This search varies the share of S replaced by Se for ZrS2 (CdI2 type). The target is a volume per atom of 26.0 Å³, give or take 0.1 Å³. The calculations use rVV10 in the unnamed plane-wave code. The runs are limited to 0, 16.7, 50, 83.3 and 100 %.

First run: at 83.3 %, the value is 25.6 Å³. The value is below the target. The direction is not yet known, so a second run follows at 50 %. It gives 24.7 Å³. Drawing a straight line through the last two results gives about 98 %. The nearest setting we can use is 100 %. There the value is 26.0 Å³. This falls within the tolerance of the target value, 26.0 Å³. The search ends after three runs.